At which strain along [100] under uniaxial stress does the density of W2Si3Ge (Amm2) hit 10.415 g/cm³, within 0.020 g/cm³? We find out by running r2SCAN calculations in VASP 6.6.1. Keep in mind that the calculations can only be done at -2.4, -1.2, 0, +1.2 and +2.4 %.

First up is 0 %, giving 10.496 g/cm³.

So far the result is too high. We know that stretching a crystal usually lowers its density, so that points to +2.4 % as the next setting. It gives 10.312 g/cm³.

The straight line through the two most recent runs hits the target around +1.1 %. At +1.2 %, the nearest available setting, we get 10.404 g/cm³.

The search ends here, since this is within the tolerance. Total: three runs.